The aim of this search is to find which of 8 crystals of space group P422 has an elastic constant C33 of 114.0 GPa, within 4.0 GPa. The elastic constant C33 is calculated with PET-MAD-S 1.6 in UPET 0.3.1 for one candidate at a time.

For each candidate, the volume per atom is already known from earlier calculations. These values are listed below.

```
candidate,volume per atom (Å³)
CaAl4PbSe8,25.90
CaAl4PbS8,22.66
TaNbSe8,23.01
TaNbS8,18.81
CaAl4PbTe8,32.27
ZrHfGe2S8,19.28
TaNbTe8,30.35
ZrHfSi2S8,18.57
```

Among crystals of space group P422, earlier results show that those with a larger volume per atom mostly have a lower elastic constant C33. This trend guided the choice of candidates.

The first calculation is made for CaAl4PbTe8 and gives 73.3 GPa.

As this is below the target, the next candidate is CaAl4PbSe8, whose volume per atom of 25.90 Å³ is smaller. Its calculation yields 105.0 GPa.

By a linear estimate from the last two runs, the target lies at a volume per atom of about 24.09 Å³. The calculation for the nearest remaining candidate, TaNbSe8 with 23.01 Å³, gives 112.4 GPa.

This crystal therefore meets the target of 114.0 GPa, and no further candidates need to be examined.